Which of these 10 crystals of three elements has a mean nearest-neighbour distance of 2.454 Å, within 0.020 Å? To find out, we calculate the mean nearest-neighbour distance candidate by candidate, with PET-MAD-S 1.6 in UPET 0.3.1. The following table shows the mean atomic mass for all candidates, taken as known.

| candidate | structure | mean atomic mass (u) |
|---|---|---|
| Al2Ga3As5 | Imm2 | 64 |
| TaVO5 | P2_1/m | 45 |
| Sr2ZnPt | R3m | 109 |
| CsW2C6 | Fd-3m | 64 |
| Pd8Si7Ge | Pm | 70 |
| SiGe4Pb3 | P-43m | 118 |
| MgIn2O4 | spinel | 45 |
| Nb3WO8 | Cmmm | 49 |
| Si2SnC | P31m | 47 |
| AlSbP2 | R3m | 53 |

The choice is guided by what earlier results show for crystals of three elements. Within this group, a higher mean atomic mass mostly comes with a larger mean nearest-neighbour distance.

1. We start the search with MgIn2O4 and obtain 2.072 Å.
2. That lies below the target, so we look for a higher mean atomic mass. The choice is Pd8Si7Ge, whose mean atomic mass is 70 u, and the result is 2.448 Å.

With 2.448 Å, Pd8Si7Ge meets the target of 2.454 Å. In total, two runs were needed.